Problem: find one of 15 crystals that contain lanthanum with a formation energy of -3.3573 eV/atom, allowing 0.1000 eV/atom. Calculations use PBEsol in the unnamed plane-wave code, one candidate at a time.

Values of volume per atom for the candidates, known from earlier calculations, are given in the table.

| candidate | structure | volume per atom (Å³) |
|---|---|---|
| LaLuAl2O6 | I-42m | 10.326 |
| LaSe | rock salt | 27.267 |
| La2PO2 | I4/mmm | 20.108 |
| LaGa3 | Cu3Au type | 21.221 |
| LaYSiGeO7 | P1 | 14.136 |
| LaCdPd | P-62m | 22.997 |
| LaAu | Cmcm | 26.610 |
| KLaTiO4 | P4/nmm | 13.953 |
| La2YScO6 | P2_1/c | 14.004 |
| LaTiGa4 | P6/mmm | 18.785 |
| La2Ag17 | R-3m | 19.082 |
| LaSbO4 | Cmc2_1 | 13.557 |
| LaYAl6 | P-6m2 | 20.440 |
| LaGaO3 | C2/m | 14.809 |
| LaAlSi2 | P-3m1 | 21.086 |

Among crystals that contain lanthanum, a larger volume per atom mostly goes with a higher formation energy, according to earlier results. The search uses this rule.

The first run concerns LaYSiGeO7 and gives -2.9503 eV/atom.

The result exceeds the target. We therefore choose LaSbO4, whose volume per atom is smaller (13.557 Å³), and obtain -2.3921 eV/atom.

This departs from the rule of thumb, since the result for LaSbO4 moved away from the target. The volume per atom is not all that counts. The search continues. To lower the result, we choose LaLuAl2O6, whose volume per atom of 10.326 Å³ is smaller. The calculation gives -3.3361 eV/atom.

Since this agrees with the target -3.3573 eV/atom, the crystal sought has been found.